To identify which of 8 crystals with the Heusler structure reaches a mean nearest-neighbour distance of 2.602 Å within 0.010 Å, the mean nearest-neighbour distance is calculated candidate by candidate with PBEsol as implemented in VASP. For all candidates the mean atomic mass is available beforehand, as given below.

```
candidate,mean atomic mass (u)
Be2CoNi,34
NiCu2Sn,76
TmInCu2,103
SrCdHg2,150
MnMo2Si,69
Ni2PdSn,86
ScInCu2,72
AgAu2Sn,155
```

In earlier results for crystals with the Heusler structure, crystals with a higher mean atomic mass were mostly found to have a larger mean nearest-neighbour distance, and this was taken into account in choosing the next candidate.

1. For AgAu2Sn, the first crystal calculated, the mean nearest-neighbour distance comes out as 2.894 Å.
2. This result is too high, so a crystal with a lower mean atomic mass is taken next: TmInCu2, with a mean atomic mass of 103 u. It gives 2.827 Å.
3. To lower the result, a crystal with a lower mean atomic mass is selected: MnMo2Si (69 u). Its calculation yields 2.598 Å.

This crystal meets the target within the tolerance and is thus the one being looked for.